Aim: find the biaxial strain in the (100) plane at which GeS (Pnma) has a band gap of 0.488 eV, within 0.040 eV. Method: rev-vdW-DF2, run in Quantum ESPRESSO 7.5. No setting other than -2.4, -1.2, 0, +1.2 and +2.4 % can be run.

The first run, at 0 %, gives 1.058 eV. That is too high, and one run does not show which way to go. A second run at +2.4 % gives 1.318 eV. That moved away from the target, so the search turns back to −1.2 %. It gives 0.798 eV. On a linear estimate the target lies at about −3.3 %. The nearest setting that can be used is −2.4 %. It gives 0.500 eV. That meets the target of 0.488 eV within the tolerance, so no further runs are needed.